Which of 14 crystals with the antifluorite structure has a band gap of 1.98 eV, within 0.10 eV? The band gap is calculated for one candidate at a time with AM05 in VASP.

The candidates, with their known mean atomic mass:

| candidate | mean atomic mass (u) |
|---|---|
| In2Pt | 141.6 |
| Be2C | 10.0 |
| Li2O | 10.0 |
| Li2Se | 31.0 |
| Mg2C | 20.2 |
| K2O | 31.4 |
| Mg2Pb | 85.3 |
| Zn2Si | 52.9 |
| Rb2Se | 83.3 |
| Mg2Sn | 55.8 |
| Na2Se | 41.7 |
| K2Se | 52.4 |
| Cd2C | 78.9 |
| Cu2O | 47.7 |

For crystals with the antifluorite structure, earlier results indicate that the band gap mostly falls as the mean atomic mass rises: a higher mean atomic mass usually means a smaller band gap. This informs the selection.

1. Zn2Si is taken first and gives 0.00 eV.
2. To raise the result, Li2O, with a lower mean atomic mass of 10.0 u, is calculated next: 4.92 eV.
3. The last two results, joined by a straight line, point to a mean atomic mass near 35.6 u. Among those left, K2O at 31.4 u is closest, and it gives 1.94 eV.

It is thus the crystal sought, found after three runs.